## A crystal with a target mean nearest-neighbour distance among crystals of space group Pmn2_1

The question is which of 11 crystals of space group Pmn2_1 has a mean nearest-neighbour distance within 0.03 Å of 1.86 Å. Calculations with SCAN in VASP are made for one candidate after another. Each candidate's mean atomic mass is already available. The values are given below.

```
candidate   mean atomic mass (u)
Ti2NiPtSi2                 67.61
ZrSiO4                     30.55
AuIrGe2                   133.61
Ga2SbAs                    84.03
AlInAsP                    61.92
Ga2AsP                     61.34
GaInAs2                    83.60
Ga6CoIr                    83.69
CrCS                       32.02
Al2AsP                     39.96
In2AsP                     83.88
```

Within crystals of space group Pmn2_1, earlier results show a trend. Those whose mean atomic mass is higher mostly have a mean nearest-neighbour distance that is larger. This trend guides which candidate is taken next.

The search starts with AlInAsP, which gives 2.43 Å. The result is above the target. The next candidate, ZrSiO4, has a lower mean atomic mass of 30.55 u and gives 1.86 Å. The result meets the target of 1.86 Å within the tolerance. This crystal is the one sought, and the search ends after two runs.